To find which of 12 crystals of space group P3m1 reaches a Debye temperature of 525.9 K within 10.0 K, the candidates are calculated one by one with PET-MAD-S 1.6 in UPET. The table below lists the volume per atom of each candidate, taken from earlier calculations.

```json
[
  {"candidate": "AlInSbAs", "volume per atom (Å³)": 28.9},
  {"candidate": "MgCd7Se2S6", "volume per atom (Å³)": 25.8},
  {"candidate": "Zn3CdTe2Se2", "volume per atom (Å³)": 27.1},
  {"candidate": "MgHg7Se2S6", "volume per atom (Å³)": 26.6},
  {"candidate": "AlGa2Sb2P", "volume per atom (Å³)": 26.2},
  {"candidate": "CuAgIrRu", "volume per atom (Å³)": 14.2},
  {"candidate": "GaIn2As2P", "volume per atom (Å³)": 25.6},
  {"candidate": "VW3CN3", "volume per atom (Å³)": 9.9},
  {"candidate": "Ga4Sb2AsP", "volume per atom (Å³)": 25.1},
  {"candidate": "AlGaB2N4", "volume per atom (Å³)": 8.4},
  {"candidate": "Al2AsP", "volume per atom (Å³)": 21.7},
  {"candidate": "La2InAu2Ge", "volume per atom (Å³)": 25.2}
]
```

Within crystals of space group P3m1, earlier results show that the Debye temperature is mostly lower where the volume per atom is larger. This tendency guides the selection. First, MgHg7Se2S6 is calculated, giving a Debye temperature of 157.8 K. Too low a result points to a smaller volume per atom, and CuAgIrRu, at 14.2 Å³, is calculated next, yielding 347.3 K. Next comes AlGaB2N4, chosen for its smaller volume per atom of 8.4 Å³ because the last result was too low, and it yields 931.0 K. Next comes VW3CN3, chosen for its larger volume per atom of 9.9 Å³ because the last result was too high, and it yields 531.5 K. The tolerance is satisfied, which identifies this crystal as the one the search was looking for.